How to tune the density of ScTi3C4 (Cmmm) through the biaxial strain in the (010) plane

Here we search for the biaxial strain in the (010) plane that gives ScTi3C4 (Cmmm) a density of 4.63 g/cm³, to within 0.02 g/cm³. The calculations are done with PET-MAD-S 1.6, using UPET 0.3.1. Only the following settings are open to us for calculations: -3, -1.5, 0, +1.5 and +3 %. Any answer must come from one of these.

The search starts at 0 %, where the result is 4.56 g/cm³. At this point the result is too low. Here a basic fact helps us: stretching a crystal usually lowers its density. Following it, we choose -3 % for the next run and obtain 4.78 g/cm³. A straight line through the last two runs reaches the target at about -1.0 %. The nearest setting available is -1.5 %, and it gives 4.67 g/cm³. The search stops here with no match. A straight line between the results for -1.5 % and 0 % reaches 4.63 g/cm³ at about -1.0 %, but those two neighbouring settings are the nearest we can use, and neither result is within the tolerance. The closer one is -1.5 %, at 4.67 g/cm³.

The following table gathers the runs we have just walked through, from first to last.

```
strain (%)  density (g/cm³)
0                      4.56
-3                     4.78
-1.5                   4.67
```